Finding the pressure that gives CoPt (P4/mmm) a prescribed density

Calculations with PBEsol in VASP are used to determine the pressure at which the density of CoPt (P4/mmm) equals 16.34 g/cm³, within 0.02 g/cm³. It is assumed that runs are possible at 0, 1.5, 3, 4.5 and 6 GPa and at no other settings.

First, the calculation is carried out at 6 GPa. The result is 16.70 g/cm³. The next setting is fixed by the observation that pressure raises the density. As the present value is too high, the run is made at 4.5 GPa. It gives 16.61 g/cm³.

The linear estimate from the last two runs is about 0.0 GPa. Since 0 GPa is the nearest available setting, it is chosen, and it gives 16.33 g/cm³. This is within the tolerance, and the search is ended.